The task is to find, among 14 crystals with the rock-salt structure, a crystal whose Young's modulus is 417.6 GPa within 20.0 GPa. Each candidate is computed in turn with SCAN in VASP 6.6.1. Before starting, we collect the volume per atom of each candidate from earlier calculations in a table.

| candidate | volume per atom (Å³) |
|---|---|
| HfN | 11.4 |
| InN | 12.6 |
| CsF | 26.9 |
| KI | 44.0 |
| InS | 22.2 |
| VC | 8.9 |
| SnSe | 27.0 |
| ZrN | 12.0 |
| CdSe | 22.9 |
| PbTe | 34.3 |
| TaN | 10.5 |
| LiF | 7.8 |
| RbF | 22.1 |
| CsI | 58.3 |

Among crystals with the rock-salt structure, earlier results show that the Young's modulus is mostly lower where the volume per atom is larger. This rule guides the search. Starting with InS, the calculation gives a Young's modulus of 34.9 GPa. To bring the value up, the next candidate has a smaller volume per atom: VC (8.9 Å³). It returns 599.6 GPa. Drawing a straight line through the last two points suggests a volume per atom of roughly 13.2 Å³. We take InN, with 12.6 Å³, and obtain 284.2 GPa. By a straight line through the two latest results, the target lies near a volume per atom of 11.0 Å³. Trying HfN (11.4 Å³) gives 423.4 GPa. This is the crystal we were looking for, so the search ends.